This example shows how to search for the biaxial strain in the (0001) plane that brings the volume per atom of Co2Ni3Pd (P3m1) to 10.99 Å³, within 0.03 Å³. Each run is a PBEsol calculation in VASP. Runs are possible at -4.5, -3, -1.5 and 0 %, and at no other settings in between or beyond these.

Our first calculation is at 0 %. The result is 11.23 Å³. So far the value is too high. Since stretching a crystal usually gives it more volume, the next setting to try is -3 %, which gives 10.77 Å³. A linear estimate from the last two runs points to about -1.6 %. The nearest setting we can use is -1.5 %, and it gives 11.00 Å³. This is near enough to 10.99 Å³, so we stop after three runs.